This section records a search among 12 crystals that contain cadmium for one with a density of states near the Fermi level of 0.165 states/eV per atom, with a tolerance of 0.010 states/eV per atom. Candidates are calculated one after another with PBEsol using CP2K. The geometries were taken from an earlier relaxation with r2SCAN. The table below gives the known mean atomic mass of each candidate.

```
candidate          mean atomic mass (u)
CdCu2 (I4/mmm)                       80
CeCdCuO4 (I4mm)                      54
ZrCd3 (I4/mmm)                      107
In2CdGeO6 (P-6m2)                    51
HfCdCu2O4 (I4mm)                     60
CdCu2GeO4 (I4mm)                     47
Zn9Cd (Amm2)                         70
HfIn2CdO6 (P-6m2)                    62
ScCdGe (P6_3mc)                      77
ScCd3 (P6_3/mmc)                     96
Zn2CdCu (P4/mmm)                     77
Cd6Sb3As (R-3m)                     111
```

In earlier results for crystals that contain cadmium, a higher density of states near the Fermi level was mostly found where the mean atomic mass was higher. This relation, limited to crystals that contain cadmium, is used to select candidates.

The search starts with In2CdGeO6, which gives 0.083 states/eV per atom. This is too low, so the next candidate has a higher mean atomic mass: HfCdCu2O4, with 60 u. It gives 0.263 states/eV per atom. The last two results, taken on a straight line, point to a mean atomic mass of about 55 u. Of those still untried, CeCdCuO4 (54 u) lies closest, and it gives 0.158 states/eV per atom. The search therefore ends here, after three runs, with this crystal as the answer.